Which pressure gives HfMoN2 (P-6m2) a mean nearest-neighbour distance of 2.1766 Å, within 0.0020 Å? Runs with PET-OMAD-S in UPET 0.3.1 are used to find it. Runs are available only at 0, 5, 10 and 15 GPa.

Run one is at 0 GPa and gives 2.1880 Å.

So far the result is too high. Because pressure usually brings the atoms closer together, the search moved to 5 GPa. That run gave 2.1768 Å.

No further runs are needed. The tolerance is met.